# Finding the biaxial strain in the (001) plane that gives AlGaAsP (Pmm2) a chosen band gap

This section describes a search for the biaxial strain in the (001) plane that brings the band gap of AlGaAsP (Pmm2) to 1.024 eV, within a tolerance of 0.010 eV. All runs used WC in Quantum ESPRESSO. The geometries entering these calculations come from a prior relaxation with PBEsol. The setting can take only the values -3, -2, -1 and 0 %, and no other values were available for the calculations.

A first run at 0 % gives 1.120 eV.
Because the first run was made at an extreme setting and its value came out too high, the search can move in one direction only. With -1 %, the result is 1.024 eV.
This is within the tolerance, so the search is complete.